It is to be determined which of 8 crystals of space group Cmmm reaches a minimum direct gap of 0.45 eV, with a tolerance of 0.07 eV. The calculations are run one candidate at a time in SIESTA, with PW91.

From earlier calculations, the following values of volume per atom are available for the candidates:

```
candidate  volume per atom (Å³)
TaBiO4                    14.62
HfSnO4                    12.89
Nb3O7F                    12.37
SiSn3O8                   11.62
VGaO4                     10.28
VInO4                     11.74
VAlO4                      9.56
ZrHfO4                    12.91
```

Among crystals of space group Cmmm, a larger volume per atom has mostly been found together with a larger minimum direct gap in earlier results. The choice of the next candidate was guided by this. The first candidate is Nb3O7F, for which 2.20 eV is obtained. Since the value is too high, a smaller volume per atom is looked for. VGaO4 (10.28 Å³) is chosen and gives 0.41 eV. The search is complete at this point. The crystal sought is this one, found after two runs.